Which of these 9 crystals that contain selenium comes to a band gap of 1.2 eV within 0.1 eV? Candidates are taken one at a time, with r2SCAN+rVV10 calculations in the unnamed code.

The mean nearest-neighbour distance of each candidate is known from earlier calculations:

| candidate | structure | mean nearest-neighbour distance (Å) |
|---|---|---|
| GaInSeS2 | Cmc2_1 | 2.35 |
| Cr2SiGeSe6 | R3 | 2.37 |
| Cu2SeS | P-6m2 | 2.48 |
| K3NaTeSeO8 | P3m1 | 1.97 |
| HgSnPb4Se6 | P-3m1 | 3.00 |
| CdPbSe2 | P-6m2 | 2.69 |
| Ge7SnSe8 | Cm | 2.56 |
| Sb2TeSeS | P2/m | 2.79 |
| Zr3HfSe12 | Cm | 2.54 |

Previous results suggest that, for crystals that contain selenium, the band gap is mostly smaller where the mean nearest-neighbour distance is larger. Candidates are picked with this in mind.

The calculation for CdPbSe2, the first candidate, gives 0.0 eV.

The value falls short, so we pick Cr2SiGeSe6, with a smaller mean nearest-neighbour distance of 2.37 Å. Result: 1.2 eV.

This is the crystal we were looking for, so the search stops here.